Matching a set band gap within crystals of space group Cmmm

Target: a band gap of 0.56 eV, give or take 0.07 eV. Candidates: 10 crystals of space group Cmmm. Method: WC in GPAW 26.7.0, one crystal per run. Here is the formation energy of each candidate, known from earlier calculations:

| candidate | formation energy (eV/atom) |
|---|---|
| AuSn | -0.070 |
| YTaO4 | -3.198 |
| TaAlO4 | -2.931 |
| TiSiO4 | -2.853 |
| LiFeF4 | -2.355 |
| ScPO4 | -2.509 |
| TiMo | -0.092 |
| TaWSi2Ge2 | -0.273 |
| WMoSi2Ge2 | -0.276 |
| ScSbO4 | -2.407 |

Earlier results on crystals of space group Cmmm link the two properties. Where the formation energy is higher, the band gap is mostly smaller, and this guides which candidate to try.

1. ScSbO4 first. Its band gap is 1.66 eV.
2. The result is above the target, so we move to a higher formation energy. WMoSi2Ge2 has -0.276 eV/atom and gives 0.00 eV.
3. Too low. So next a crystal with a lower formation energy: LiFeF4, whose formation energy is -2.355 eV/atom. It gives 0.57 eV.

That fits, so the search stops with this crystal after three runs.